### Searching crystals of space group R-3m for a chosen mean nearest-neighbour distance

The search covers 12 crystals of space group R-3m, looking for one with a mean nearest-neighbour distance of 2.4874 Å, within 0.0300 Å. Each candidate is calculated separately with r2SCAN+rVV10 in VASP.

What is known in advance is the mean atomic mass of each candidate, given in the following table.

<table>
<tr><th>candidate</th><th>mean atomic mass (u)</th></tr>
<tr><td>TiNb3N4</td><td>47.83</td></tr>
<tr><td>LiAgCl2</td><td>46.43</td></tr>
<tr><td>Bi2S3</td><td>102.83</td></tr>
<tr><td>HfBrN</td><td>90.80</td></tr>
<tr><td>Pb4P2Te2S5</td><td>100.48</td></tr>
<tr><td>GeBi2Te4</td><td>143.00</td></tr>
<tr><td>Pb4As2Te2S5</td><td>107.24</td></tr>
<tr><td>CoNi3Si8</td><td>38.31</td></tr>
<tr><td>Y2C</td><td>63.27</td></tr>
<tr><td>Pb4Sb2Te2S5</td><td>114.45</td></tr>
<tr><td>GeBi2Sb2I2</td><td>141.13</td></tr>
<tr><td>Sb2Te2Se</td><td>115.54</td></tr>
</table>

Within crystals of space group R-3m, earlier results link a higher mean atomic mass to a larger mean nearest-neighbour distance in most cases. That link steers the choice. The search starts with Pb4Sb2Te2S5, whose mean nearest-neighbour distance turns out to be 2.9580 Å. The result is too high. Aiming lower, we pick a candidate with a lower mean atomic mass, namely Y2C with 63.27 u, and obtain 2.4831 Å. That is close enough to the target to end the search, after two runs, with this crystal.